Identification of a crystal with a given ionisation energy among films that contain zinc

The question considered here is which of 10 films that contain zinc has an ionisation energy of 4.8 eV, within 0.1 eV. The ionisation energy is calculated for one candidate at a time with PBE in VASP.

For each of the candidates, the mean nearest-neighbour distance is already known from previous calculations and is shown below.

```
candidate            crystal structure                     film  mean nearest-neighbour distance (Å)
ZnBeSe2(11-20)                    P3m1                    5.8 Å                                 2.25
ZnSnN2(11-20)                      R3m                    3.4 Å                                 1.94
ZnSb(100)                         Pbca                    9.4 Å                                 2.65
Zn3Cd2Te3Se2(11-20)                R3m                    6.6 Å                                 2.58
Mg2ZnCdO4(11-20)                   R3m                    7.8 Å                                 1.98
TiZnO3(11-20)                      R3c                   10.3 Å                                 1.88
Zn3TeS2(10-10)                       –  10 Å, Te at the surface                                 2.38
MgZnF4(100)                       Cmmm                   16.8 Å                                 2.01
ZnCdSe2(11-20)                    P3m1                    4.2 Å                                 2.46
Zn3Cd2TeSe4(100)                  Imm2                    6.3 Å                                 2.53
```

Earlier results for films that contain zinc show that those with a larger mean nearest-neighbour distance mostly have a lower ionisation energy. This guides the choice of candidates.

For TiZnO3(11-20), the first candidate, the calculation yields 6.8 eV.

Since the value is too high, ZnBeSe2(11-20) is calculated next, its mean nearest-neighbour distance (2.25 Å) being larger. The result is 6.0 eV.

Being too high, this result points to a crystal with a larger mean nearest-neighbour distance. The choice falls on Zn3Cd2TeSe4(100) (2.53 Å), which yields 5.5 eV.

A larger mean nearest-neighbour distance is called for, as the last value was too high. For ZnSb(100), with a mean nearest-neighbour distance of 2.65 Å, the calculation gives 4.8 eV.

This value agrees with the target of 4.8 eV within the tolerance, so this crystal is the one sought.